In this section, the biaxial strain in the (001) plane was sought at which the strain normal to the plane of MnAlO3 (P-1) reached -0.738 % to within 0.200 %. The runs were made with PBE in VASP 6.6.1. Only the settings -2.4, -1.2, +1.2 and +2.4 % were open to calculation.

The value obtained in the first run, at -1.2 %, was 0.857 %. The value obtained so far was too high. Since a crystal that is stretched in a plane usually gets thinner across it, the next run used +2.4 %, which gave -1.577 %. A linear estimate from the last two runs placed the target near +1.2 %. The run was made at the nearest available setting, +1.2 %, and gave -0.799 %. With this value inside the tolerance, the search was complete after three runs.

The entries in the table below follow the sequence in which the calculations were performed.

```json
[
  {"strain (%)": -1.2, "normal strain (%)": 0.857},
  {"strain (%)": 2.4, "normal strain (%)": -1.577},
  {"strain (%)": 1.2, "normal strain (%)": -0.799}
]
```